Finding a crystal with a set defect formation energy among point defects in crystals that contain beryllium

Among 8 point defects in crystals that contain beryllium, which reaches a defect formation energy of 3.0 eV to within 0.2 eV? Quantum ESPRESSO 7.5 calculations with PBEsol, one candidate at a time, will tell. Table: maximum shift of a host atom of each candidate, from earlier calculations.

```
candidate  crystal structure                                      defect  max. shift of a host atom (Å)
Zn2BeS3                 P3m1           Be interstitial, cell of 25 atoms                          1.063
Zn3BeO4                I-42m                Be vacancy, cell of 31 atoms                          0.235
BeO                 wurtzite                 O vacancy, cell of 35 atoms                          0.050
BeSO4                    I-4            F interstitial, cell of 31 atoms                          0.985
K2Be2AsP               P-6m2  Be vacancy (next to 3 P), cell of 23 atoms                          0.184
Be4NiSi                F-43m         Be-on-Si antisite, cell of 24 atoms                          0.024
BeSe             zinc blende           Se interstitial, cell of 55 atoms                          1.153
TiBeNi2               P4/mmm         Ni-on-Ti antisite, cell of 32 atoms                          0.120
```

In earlier results for point defects in crystals that contain beryllium, maximum shifts of a host atom and defect formation energies mostly rise together: a larger maximum shift of a host atom, a higher defect formation energy. The selection follows this trend. We start with the F interstitial in BeSO4 and obtain 1.0 eV. Below the target. Next is the Se interstitial in BeSe, whose maximum shift of a host atom is larger at 1.153 Å, with a result of 5.8 eV. The linear estimate is a maximum shift of a host atom of about 1.055 Å. Of the remaining candidates, the Be interstitial in Zn2BeS3 comes closest with 1.063 Å, and it gives 3.4 eV. After three runs, the search ends without a match. The results so far and the search rule place the wanted maximum shift of a host atom between 0.985 Å and 1.063 Å, but none of the untried candidates falls in that range. The closest result was that of the Be interstitial in Zn2BeS3, at 3.4 eV.